### Density across crystals of space group R3m: locating a wanted value

The task is to find which of 11 crystals of space group R3m has a density of 2.935 g/cm³, within 0.100 g/cm³. The density is calculated for one candidate at a time with WC in SIESTA 5.4.2. The following table gives the known mean atomic mass of each candidate.

```
candidate,mean atomic mass (u)
SnTe,123
WSiSn2O8,48
AgInTe2,119
GaInP2,62
Zr2Nb2RuN5,54
Al2AsP,40
GaInSb2,107
GaInAs2,84
GaInN2,53
HgCdSe2,118
ZnGaPS,50
```

Earlier results for crystals of space group R3m show that those with a higher mean atomic mass mostly have a higher density. This guides which candidate to try next.

First up is SnTe, with a result of 6.463 g/cm³. That is too high, so the next candidate has a lower mean atomic mass: ZnGaPS, with 50 u. It gives 4.129 g/cm³. Since the value is too high, we pick Al2AsP, whose mean atomic mass is lower at 40 u. The calculation gives 3.014 g/cm³. This crystal therefore meets the target of 2.935 g/cm³, and the search is complete after three runs.